Target: an elastic constant C44 of 90 GPa, within 3 GPa, among 16 crystals with the Heusler structure. Calculations run one candidate at a time, with LDA in SIESTA.

The candidates, with mean nearest-neighbour distance as known from earlier calculations:

\begin{tabular}{lr}
\hline
candidate & mean nearest-neighbour distance (Å) \\
\hline
Li2CdSn & 2.8135 \\
LiAlAu2 & 2.6600 \\
Li2AuPd & 2.5424 \\
LiGa2Ni & 2.4960 \\
LiCo2Si & 2.3189 \\
TiAlCu2 & 2.5538 \\
MgGaNi2 & 2.5034 \\
Li2InPb & 2.9304 \\
Al2AuPd & 2.6651 \\
Al2CuRh & 2.5539 \\
LiGa2Rh & 2.5764 \\
LiGa2Ir & 2.5932 \\
Li2CdGe & 2.7025 \\
LiGa2Pd & 2.6121 \\
AlRu2Mo & 2.6106 \\
LiIn2Rh & 2.7646 \\
\hline
\end{tabular}

In crystals with the Heusler structure, mean nearest-neighbour distance is a useful guide, since earlier results mostly pair a larger mean nearest-neighbour distance with a lower elastic constant C44.

LiAlAu2 is calculated first and gives 74 GPa. That is below the target, so the next candidate should have a smaller mean nearest-neighbour distance: LiGa2Ir, whose mean nearest-neighbour distance is 2.5932 Å. It gives 91 GPa. The search ends here, with this crystal as the answer.